The aim is to find, among 10 films that contain lutetium, a crystal whose ionisation energy is within 0.200 eV of 8.786 eV. Each candidate is calculated in turn with HSE06@PBE in GPAW. The calculations use structures previously relaxed with PBEsol.

The table lists the band gap of each candidate from previous calculations.

```
candidate,crystal structure,film,band gap (eV)
LuF3(10-10),P-3m1,13.4 Å,9.5
Lu2Si2O7(110),C2/m,10.6 Å,5.9
CsLuS2(11-20),P6_3/mmc,3.9 Å,4.0
Lu2O3(0001),P-3m1,11.4 Å,5.6
LuPO4(110),I4_1/amd,9.6 Å,6.5
LaLuO3(11-20),P3m1,7.5 Å,4.4
LaLuY2O6(010),–,"8 Å, Lu at the surface",4.1
LuYO3(11-20),P3m1,7.2 Å,4.3
LuNbO4(110),I4_1/amd,5.0 Å,5.5
KLuF4(11-20),R-3m,3.9 Å,8.8
```

Since earlier results for films that contain lutetium show that a larger band gap mostly goes with a higher ionisation energy, the choice follows this trend.

The search begins with CsLuS2(11-20), with an ionisation energy of 5.769 eV. Too low. The next candidate has a larger band gap: LuPO4(110), at 6.5 eV, gives 8.897 eV. This is the crystal sought, and the search ends.